Search over biaxial strain in the (001) plane for a specified strain normal to the plane of Zr2HfCo6Si6 (C2/m)

The aim is to find the biaxial strain in the (001) plane that brings the strain normal to the plane of Zr2HfCo6Si6 (C2/m) to 0.537 %, within a tolerance of 0.100 %. The calculations are carried out with r2SCAN in VASP. Only the settings -1.6, -0.8, +0.8 and +1.6 % were available for the calculations.

At +0.8 %, the result was -0.496 %.

The present result is too low, and because a crystal that is stretched in a plane usually gets thinner across it, the appropriate side of the range is clear. The next run, at -0.8 %, returned 0.499 %. The result agrees with the target of 0.537 % within the tolerance, so no further runs are needed. The search took two runs.